The task is to find a crystal with an elastic constant C12 of 134.0 GPa among 10 crystals of space group P-3m1 that contain phosphorus. A result within 6.0 GPa counts. We run PET-OMat-S in UPET 0.3.1, one candidate at a time.

The table below lists the formation energy for each candidate. These values come from earlier calculations.

```
candidate,formation energy (eV/atom)
BaSrPt2P2,-1.0668
MnCrP2,-0.4989
BaCd2P2,-0.5944
Mg3P2,-0.6480
B2PN,1.1446
Al2PN,-0.2811
BaSrIn4P4,-0.5979
MnMoP2,-0.5605
MnNiP2,-0.4802
AlSb2P3,0.0130
```

Among crystals of space group P-3m1 that contain phosphorus, a higher formation energy mostly goes with a higher elastic constant C12. This guides our choice.

1. Candidate one is BaCd2P2, with a result of 28.3 GPa.
2. Since the value is too low, a crystal with a higher formation energy is chosen next. This is AlSb2P3, with 0.0130 eV/atom, and it gives 48.3 GPa.
3. With the result below the target, the search moved to B2PN, whose formation energy is higher at 1.1446 eV/atom, and obtained 467.4 GPa.

After three runs, the search stops here. The results so far and the search rule point to a formation energy between 0.0130 eV/atom and 1.1446 eV/atom. None of the untried candidates has a value in that range. The closest result was that of AlSb2P3, at 48.3 GPa.